Question: what biaxial strain in the (100) plane gives Ta2NbVO10 (Pm) a minimum direct gap of 1.45 eV, within 0.01 eV? Runs at several settings with PBE in CP2K answer it. Structural relaxation was done first, with r2SCAN, and the calculations here were run on the resulting structures. The available settings are -1, 0, +1 and +2 %. Runs at other values are not possible.

Run 1 is at 0 %. It gives 1.54 eV.

This is too high, and one run does not show which way to go, so a second run is made at −1 %. It gives 1.65 eV.

The linear estimate from the last two runs is about +0.8 %. The nearest setting that can be used is +1 %. It gives 1.45 eV.

The result falls within the tolerance. No further runs are needed.